Which of 8 chlorine-doped crystals has a maximum gap near the Fermi level of 2.68 eV, within 0.09 eV? We calculate the maximum gap near the Fermi level one candidate at a time with r2SCAN+D4 in the unnamed plane-wave code. Earlier calculations give the distance to the site's neighbours of each candidate, as the following table lists.

| candidate | crystal structure | defect | mean distance to neighbours (Å) |
|---|---|---|---|
| BN | wurtzite | Cl-doped, cell of 72 atoms | 1.85 |
| P2S7 | P-1 | Cl-doped, cell of 36 atoms | 2.60 |
| SiN2 | Pa-3 | Cl-doped, cell of 48 atoms | 2.09 |
| Zn5CdTe3Se3 | P3m1 | Cl-doped, cell of 36 atoms | 2.66 |
| Ga2TeSe | R3m | Cl-doped, −0.5% biaxial strain in the (0001) plane, cell of 28 atoms | 2.61 |
| MgSe | zinc blende | Cl-doped, cell of 54 atoms | 2.67 |
| GaN | zinc blende | Cl-doped, cell of 32 atoms | 2.46 |
| GaS | R-3m | Cl-doped, +2.4% biaxial strain in the (0001) plane, cell of 64 atoms | 2.55 |

To choose candidates, we use a trend from earlier results: among chlorine-doped crystals, a larger distance to the site's neighbours mostly comes with a smaller maximum gap near the Fermi level. The search begins with Cl-doped P2S7 and obtains 1.06 eV. We need a smaller distance to the site's neighbours and take Cl-doped GaN, with 2.46 Å. It returns 1.66 eV. That is too low, so we take a crystal with a smaller distance to the site's neighbours: Cl-doped SiN2, with 2.09 Å. It gives 2.66 eV. With this the target 2.68 eV is reached, and this crystal is our answer. The search uses three runs.